We looked among 13 crystals of space group P4/nmm for one whose mean nearest-neighbour distance came to 2.709 Å, within 0.020 Å, calculating one candidate after another with LDA in the unnamed plane-wave code. The known mean atomic mass of the candidates is shown in the following table.

| candidate | mean atomic mass (u) |
|---|---|
| LaFeAsS | 75.43 |
| LiLaSO | 48.48 |
| TiAg | 77.87 |
| LaFeAsSe | 87.16 |
| CuAuSb | 127.43 |
| ZrGeTe | 97.15 |
| KCoO2 | 32.51 |
| LiTlSO | 64.84 |
| CdAuSb | 143.71 |
| MnAuSb | 124.56 |
| YIO | 77.27 |
| LaBiS2O | 85.60 |
| AuPdSb | 141.72 |

Previous calculations on crystals of space group P4/nmm had shown a tendency for the mean nearest-neighbour distance to be larger when the mean atomic mass was higher. That tendency guided which candidate came next.

The calculation for CdAuSb, the first candidate, gave 2.788 Å.

Since the value was above the target, CuAuSb was tried next, with a lower mean atomic mass of 127.43 u. The result was 2.642 Å.

A straight line through the last two results put the target at a mean atomic mass of about 134.90 u. Of the remaining candidates, AuPdSb came nearest, with 141.72 u, and it gave 2.676 Å.

Here the trail went cold. The wanted crystal, going by the results and the rule that had shaped the search, needed a mean atomic mass between 141.72 u and 143.71 u. Every candidate still waiting to be tried fell outside those bounds. Of all the crystals computed, AuPdSb's value of 2.676 Å had been the closest.